## Finding the biaxial strain in the (0001) plane that gives B6O (R-3m) a chosen mean nearest-neighbour distance

We want the mean nearest-neighbour distance of B6O (R-3m) to come to 1.5597 Å, within 0.0020 Å, and ask which biaxial strain in the (0001) plane achieves this. The answer comes from LAK calculations in VASP. Only the settings -3, -2, -1 and 0 % are open to calculation, and no values in between can be tried.

At 0 %, the starting point, the result is 1.5842 Å. So far the value is too high. Physics gives a clear hint here: stretching a crystal usually moves its atoms apart. Following that hint, we move to -1 % and obtain 1.5735 Å. A straight line through the last two runs reaches the target at about -2.3 %. The nearest setting available is -2 %, which gives 1.5632 Å. Right direction, not far enough. At -3 %, one step further, the result is 1.5533 Å. The search ends without a match. Of the two neighbouring settings -3 % and -2 %, whose results enclose 1.5597 Å, -2 % comes closest with 1.5632 Å, though still outside the tolerance. If we draw a straight line between the two results, it meets the target at about -2.4 %.